For HfSnO4 (Cmmm), the question is which strain along [010] under uniaxial stress brings the band gap to 2.448 eV, within 0.005 eV. Runs with PBE in FLEUR MaX-R8.1 settle it. The geometry of each crystal comes from an earlier relaxation with PBEsol, which is a different method from the one used here. For this question the available settings are -2, -1, 0, +1 and +2 %, and the answer must be drawn from among them.

The first run, at 0 %, gives 2.420 eV. The result falls short of the target. One run cannot show the direction, so we try +1 % as well and obtain 2.391 eV.

A straight line through the last two runs reaches the target at about -1.0 %. The nearest setting available is -1 %, which gives 2.445 eV. This is close enough to the target, and no further run is needed.